The question was which of 13 crystals that contain silicon has a minimum direct gap of 5.412 eV, within 0.200 eV. We calculated the minimum direct gap for one candidate at a time with PBE0@PBE in GPAW. All calculations started from structures that had been relaxed with PBE.

We used the known mean atomic mass of the candidates, listed here.

| candidate | mean atomic mass (u) |
|---|---|
| Mg4SiSnO8 (F-43m) | 26.6 |
| Si2SnCO8 (C2) | 26.2 |
| Si3SnO8 (Immm) | 27.6 |
| LaNbSi2O8 (I-4m2) | 34.7 |
| SiO2 (P4_2/mnm) | 20.0 |
| SiC (zinc blende) | 20.0 |
| ZnSiN2 (Pna2_1) | 30.4 |
| HfSiC2 (P3m1) | 57.6 |
| Si11Ge (Cm) | 31.8 |
| SnSiO4 (I4_1/a) | 35.1 |
| Si3Ge3N8 (Imm2) | 29.6 |
| Mg4SiGe (R-3m) | 33.0 |
| Si5SnC6 (P3m1) | 27.6 |

For crystals that contain silicon, earlier results indicated that the minimum direct gap is mostly smaller where the mean atomic mass is higher. The choice was guided by this. For Mg4SiGe, the first candidate, the result was 1.972 eV. The value was below the target. We moved to a lower mean atomic mass and took SiO2 (20.0 u), which gave 7.905 eV. Following a straight line through the last two points, we aimed for a mean atomic mass of about 25.5 u. The nearest remaining crystal, Si2SnCO8 at 26.2 u, gave 5.535 eV. This was the crystal we were looking for, so the search ended after three runs.